This search aimed to find the biaxial strain in the (110) plane that brings the minimum direct gap of HfO2 (P4_2/nmc) to 7.56 eV, within 0.02 eV. All runs used GLLB-SC in GPAW. Before these calculations, all structures had already been relaxed with PBE. Calculations could be set up at -3, -2, -1 and 0 % and at no other settings.

We started at 0 %, which gave 7.88 eV. After the first run at the end of the range gave too high a value, the only settings left were on one side of it. We ran -1 % next. The result was 7.81 eV. This moved toward the target without reaching it, so we continued to -2 %. The result was 7.70 eV. From a linear estimate through the last two runs, the target lay at about -3.3 %. We ran the nearest available setting, -3 %, and got 7.55 eV. The value was within the tolerance, so we stopped after four runs.

The table below lists every run in the order it was carried out.

```json
[
  {"strain (%)": 0, "minimum direct gap (eV)": 7.88},
  {"strain (%)": -1, "minimum direct gap (eV)": 7.81},
  {"strain (%)": -2, "minimum direct gap (eV)": 7.70},
  {"strain (%)": -3, "minimum direct gap (eV)": 7.55}
]
```